# Search over biaxial strain in the (001) plane for a target density in SiGeO4 (Cmmm)

Search log for SiGeO4 (Cmmm): which biaxial strain in the (001) plane gives a density of 5.442 g/cm³, with a tolerance of 0.009 g/cm³? Each point is a PET-MAD-S 1.6+D3(BJ) calculation in UPET. Only -2.25, -1.5, -0.75 and 0 % are available as settings for the runs.

At -2.25 %, the first calculation returns 5.554 g/cm³. Result too high at this point. It is known that stretching a crystal usually lowers its density. Following that, -0.75 % was tried and gave 5.438 g/cm³. Close enough to 5.442 g/cm³. Done after two runs. By interpolation, the setting for exactly 5.442 g/cm³ is about -0.802 %.